A crystal with a set formation energy, sought among crystals that contain zinc

Which of 11 crystals that contain zinc has a formation energy of -1.881 eV/atom, within 0.070 eV/atom? Candidates are calculated one after another with PBE, run in GPAW. The candidates and their mean nearest-neighbour distance, taken from earlier calculations:

\begin{tabular}{lrr}
\hline
candidate & structure & mean nearest-neighbour distance (Å) \\
\hline
KScZn2F8 & Cm & 2.035 \\
ZnCuPb2O6 & R3 & 2.083 \\
MgZnGeO4 & Imma & 1.898 \\
MgZn2TeSe2 & P3m1 & 2.526 \\
ZrZn2 & cubic Laves & 2.761 \\
Ti2ZnPt & P4mm & 2.707 \\
SrZn2Si2 & P-3m1 & 2.630 \\
Zn2PbAsP & P4mm & 2.609 \\
ZnGeO2 & Pmn2\_1 & 1.922 \\
Zn2Hg2SeS3 & Pm & 2.451 \\
ZnCd3Te2Se2 & Cmm2 & 2.631 \\
\hline
\end{tabular}

Earlier results for crystals that contain zinc show that those with a larger mean nearest-neighbour distance mostly have a higher formation energy. This was used to guide the choice. First candidate: ZnGeO2. Result: -1.135 eV/atom. The result is too high, so a crystal with a smaller mean nearest-neighbour distance is taken next: MgZnGeO4, with 1.898 Å. It gives -1.889 eV/atom. The crystal sought has been found.